At what biaxial strain in the (0001) plane would the maximum zone-centre phonon frequency without LO shift of HfSe2 (CdI2 type) reach 201.53 cm⁻¹, within 0.80 cm⁻¹? Calculations with MACE-MPA-0+D3(BJ) in MACE 0.3.16 were used to find out. Only a fixed set of settings was available for the simulations: 0, +1, +2 and +3 %.

The initial run was made at 0 % and gave 212.42 cm⁻¹. An extreme setting opened the search and produced a value above the target. The next step therefore went the only way left, to +1 %, where the result was 207.09 cm⁻¹. According to a linear estimate from the last two points, the target lay at about +2.0 %. The run at +2 %, the nearest setting, gave 201.45 cm⁻¹. The value was within the tolerance of the target, which ended the search after three runs.